The goal is a phonon-limited electron mobility at 300 K along the stress of 464.94 cm²/(V s) for AlN (wurtzite), within 20.00 cm²/(V s). We change the strain along [0001] under uniaxial stress and calculate the phonon-limited electron mobility at 300 K along the stress with r2SCAN, using VASP. Mobilities combine HSE06 bands (VASP) with GGA electron–phonon couplings (Quantum ESPRESSO). Only the settings -2, -1, 0, +1 and +2 % can be used for the runs.

We start at 0 %. The result is 585.82 cm²/(V s). The value is too high. We do not yet know the direction. A second run at -1 % gives 476.50 cm²/(V s). That meets the target of 464.94 cm²/(V s). No more runs are needed.